Target: a basal-plane Drude plasma energy of 4.20 eV ± 0.01 eV for AlCo (CsCl type). Runs with PBEsol in Quantum ESPRESSO vary the strain along [001] under uniaxial stress until the target is met. Runs are possible only at -2, -1, +1 and +2 %.

We start at +2 % and get 3.95 eV.
The opening run takes an extreme setting. Its value comes out too low, so only the settings on one side stay in play. Next is +1 %, which gives 4.03 eV.
A linear estimate places the target at about −1.1 %. Since −1 % is the nearest available setting, the next run uses it and gives 4.15 eV.
The last two runs, joined by a straight line, point to about −1.8 %. The next run, at −2 %, the nearest available setting, gives 4.20 eV.
This lies within the tolerance, so the search ends after four runs.